### Matching a set formation energy within a group of crystals that contain iridium

A formation energy of -1.076 eV/atom, within 0.040 eV/atom, is sought among 10 crystals that contain iridium. Candidates are calculated one after another with r2SCAN+D3(BJ) in the unnamed code. The following table shows the mean nearest-neighbour distance for each candidate, taken from earlier calculations.

```
candidate,mean nearest-neighbour distance (Å)
IrO2 (rutile),1.95
IrO2 (fluorite),2.12
IrBr3 (C2/m),2.49
IrO2 (I4_1/amd),1.97
IrRuO4 (Cmmm),1.94
IrO2 (P4_2/mnm),1.95
CuIr (C2/m),2.44
IrO2 (Pa-3),1.99
CuIr (R-3m),2.60
NbIr2BiS8 (Pmn2_1),2.42
```

In crystals that contain iridium, the mean nearest-neighbour distance and the formation energy mostly rise together, as earlier results show. Those with a larger mean nearest-neighbour distance thus tend to have a higher formation energy. This guided the search. IrO2 (I4_1/amd) is calculated first. Its formation energy comes out as -0.617 eV/atom. This lies above the target. A smaller mean nearest-neighbour distance is needed. IrRuO4 has 1.94 Å and gives -1.082 eV/atom. This crystal is the one sought. The search needed two runs in total.